I search for the biaxial strain in the (001) plane that gives MnCoNiPd (Pmm2) a density of 9.274 g/cm³, within 0.010 g/cm³. The runs use MACE-MPA-0 in MACE 0.3.16. The available runs cover -3, -2, -1 and 0 %, with nothing in between.

The first result, at -1 %, is 9.076 g/cm³. So far the value comes out too low. I choose -3 % next because stretching a crystal usually lowers its density, and it gives 9.268 g/cm³. This meets the target 9.274 g/cm³ within the tolerance, so no further runs are needed.